The target is a density of states near the Fermi level of 0.50 states/eV per atom for YTaW4 (F-43m), to within 0.01 states/eV per atom. The setting varied is share of W replaced by Mo, and each run uses PBEsol in GPAW. Calculations are available only at the following settings: 0, 25, 50, 75 and 100 %.

The search begins at 100 %, with a result of 0.62 states/eV per atom. Too high a value at the very first setting, which lies at one end of the range, leaves settings on one side only. Of these, 75 % is tried next and gives 0.58 states/eV per atom.

On a straight line through the previous two results the target falls at about 25 %. Running at 25 %, the nearest setting, gives 0.50 states/eV per atom. The search is complete after three runs, since the result lies within the tolerance.